# Finding a crystal with the right density among crystals that contain nickel

The question here is which of 14 crystals that contain nickel has a density of 4.30 g/cm³, within 0.30 g/cm³. We calculate the density one candidate at a time with revPBE in SIESTA 5.4.2.

Here is the mean atomic mass of each candidate, known before the search starts.

```
candidate           mean atomic mass (u)
AlNiAgPt (F-43m)                   97.16
Ni2AuGe (Heusler)                  96.75
FeNiMo4B4 (C2/m)                   54.16
V2NiS4 (C2/m)                      41.26
Ni3Cu2AgGe2 (Pmm2)                 69.54
HfNi2Si2 (I4/mmm)                  70.41
AlNi (R-3m)                        42.84
Ti2NiS4 (C2/m)                     40.38
ZrTi2NiSi4 (Pm)                    44.75
CaMg2Ni3H9 (P-3m1)                 18.26
Ni2Pt2Si3Ge (Pm)                   83.05
Co3NiSi3Ge (Pm)                    49.05
Al2Ni2CuIr (P-4m2)                 71.19
Al3NiPt (P3m1)                     66.94
```

Earlier results for crystals that contain nickel show that those with a higher mean atomic mass mostly have a higher density, and we use this to guide the choice.

We begin with ZrTi2NiSi4. The calculation gives 4.67 g/cm³. The result exceeds the target. The next choice, V2NiS4, has a lower mean atomic mass of 41.26 u and gives 4.46 g/cm³. That settles it: this is the crystal we were looking for, found after two runs.